Which of 13 crystals that contain phosphorus has a band gap of 2.345 eV, to within 0.200 eV? We calculate the band gap with TASK in GPAW, one candidate at a time. Structural relaxation was carried out earlier with PBEsol and not repeated for these calculations. The mean atomic mass is already known for every candidate and is listed below.

| candidate | structure | mean atomic mass (u) |
|---|---|---|
| Sc2AsPO8 | I-4m2 | 27 |
| NiP2 | C2/c | 40 |
| Ca6AsP2I3 | C2/m | 63 |
| Cd2Ge2BiAs2P | C2 | 95 |
| Al3SbP2 | I-4m2 | 44 |
| SrCd2P2 | P-3m1 | 75 |
| AlIn2P3 | P3m1 | 58 |
| YScP2O8 | I-4m2 | 27 |
| ZnSnP2 | I-42d | 62 |
| ZrCoP | half-Heusler | 60 |
| NaLaZn2Cd2P4 | Pm | 64 |
| GaInP2 | P-4m2 | 62 |
| In3CuP2Te2 | P-4m2 | 91 |

Among crystals that contain phosphorus, a higher mean atomic mass has mostly gone together with a smaller band gap in earlier results, and we use this to choose.

We start with ZnSnP2, whose band gap comes out as 1.850 eV.

That is too low, so next we take a crystal with a lower mean atomic mass: AlIn2P3, whose mean atomic mass is 58 u. It gives 2.396 eV.

That matches 2.345 eV within the tolerance, so this crystal is the one sought, found after two runs.